A target band gap among crystals that contain hafnium

This section describes a search over 13 crystals that contain hafnium. The target is a band gap of 1.506 eV, with a tolerance of 0.100 eV, and each band gap is computed with LDA in VASP, one candidate at a time. For each candidate, the mean nearest-neighbour distance from earlier calculations is listed here.

| candidate | mean nearest-neighbour distance (Å) |
|---|---|
| HfNb2CN2 (P3m1) | 2.20 |
| BaCaHfTiO6 (I-4) | 2.09 |
| MgHfBi2O6 (R3) | 2.09 |
| Hf3SnSe8 (C2/m) | 2.60 |
| Sr2HfTiO6 (P4mm) | 2.07 |
| Hf3NbSe8 (C2/m) | 2.57 |
| HfSnS3 (Pnma) | 2.52 |
| HfTaSi4 (F222) | 2.56 |
| Hf3Si3N8 (Imm2) | 1.86 |
| HfSnO4 (Cmmm) | 2.06 |
| Mg2HfPbO6 (Amm2) | 1.96 |
| Zr2HfS6 (P-3m1) | 2.52 |
| HfTa3Al2C2 (P3m1) | 2.34 |

In crystals that contain hafnium, as earlier results show, the band gap mostly decreases as the mean nearest-neighbour distance becomes larger. This served as our guide in the search.

Our first candidate, Mg2HfPbO6, gives a band gap of 0.953 eV. To bring the value up, we take Hf3Si3N8, which has a smaller mean nearest-neighbour distance (1.86 Å). This gives 1.514 eV. This is the crystal we were looking for, so the search ends here.